Which of the crystals that contain copper has the wanted net spin moment per atom

Which of 13 crystals that contain copper has a net spin moment per atom of 0.976 μB, within 0.060 μB? The net spin moment per atom is calculated with PBEsol in GPAW, one candidate at a time. Each candidate's volume per atom is already known from past calculations. The table gathers them in one place.

```
candidate     structure  volume per atom (Å³)
BaMnCu2          P4/mmm                19.018
FeCo2Cu          P4/mmm                10.933
AlCoCu2            P4mm                11.561
FeCoCuPd           Pmmm                12.154
CuPb2H4Cl2O4       P4mm                14.264
Co5CuPt2           P3m1                12.065
RbKCu2Br3Cl3         Cm                25.656
Mn2CuBiSe4           Cm                23.913
Mn2CoCuGe2        P-6m2                12.184
Co2NiCu            Pmm2                10.709
K4CrCuS4           I222                24.922
Zn2CuO3           I-4m2                11.637
Co7Cu              C2/m                10.601
```

In earlier results for crystals that contain copper, those with a larger volume per atom mostly had a smaller net spin moment per atom. This rule shapes which candidate comes next.

Starting with Co7Cu, we get 1.420 μB. This is above the target. A candidate with a larger volume per atom should help, and CuPb2H4Cl2O4 has one, at 14.264 Å³. Its result is 0.077 μB. A straight line through the last two results puts the target at a volume per atom of about 11.812 Å³. Of the candidates left, Zn2CuO3 comes nearest, at 11.637 Å³. It gives 0.150 μB. The result is too low. The next pick is Co2NiCu, with a smaller volume per atom of 10.709 Å³. It returns 0.969 μB. It lies within the tolerance, so this is the crystal that was sought. The search took four runs.